We searched 12 crystals that contain tin for one with a mean nearest-neighbour distance of 1.9414 Å, within 0.0400 Å, computing the mean nearest-neighbour distance of each candidate in turn with PET-OMAD-S in UPET 0.3.1. For each candidate the mean atomic mass was known beforehand, as the table shows.

| candidate | mean atomic mass (u) |
|---|---|
| Ta2ZnSn (Pmmm) | 136 |
| Na2MgSnSe3S (Cm) | 57 |
| CsRbSnIBr5 (Imm2) | 96 |
| Ag3Hg3Sn2 (Pmm2) | 145 |
| GaSn (NiAs type) | 94 |
| CdSnSbP (R3m) | 96 |
| SnO2 (C222_1) | 50 |
| Zr2Al3Sn3 (P-4m2) | 77 |
| Si2Sn (I4/mmm) | 58 |
| Si4GeSn (P-1) | 51 |
| Cu5Sn (R32) | 73 |
| ZrTiSnPbO6 (Imm2) | 56 |

Among crystals that contain tin, a higher mean atomic mass has mostly gone with a larger mean nearest-neighbour distance in earlier results, and this guides which candidate to try.

We started with Zr2Al3Sn3, which gives 2.9366 Å. This is too high, so we turned to a crystal with a lower mean atomic mass: SnO2, whose mean atomic mass is 50 u, gives 1.9359 Å. This is within the tolerance, so the crystal sought has been found after two runs.